**Strain normal to the plane of TlAuSe2 (I-4m2) as a function of biaxial strain in the (001) plane**

We want the biaxial strain in the (001) plane that brings the strain normal to the plane of TlAuSe2 (I-4m2) to −1.2 %. A deviation of up to 0.2 % is accepted. The runs use optB88-vdW, in CP2K 2026.2. Runs are only possible at -1, -0.5, +0.5 and +1 %.

At +0.5 %, the starting point, the value is −0.7 %. The current value is too high. It is known that a crystal that is stretched in a plane usually gets thinner across it. This points towards +1 %, which gives −1.5 %. Settings +0.5 % and +1 % sit next to each other. Their results lie either side of −1.2 %. Neither falls within the tolerance. The best available is +1 %, at −1.5 %. Drawing a line between the two results gives about +0.81 %.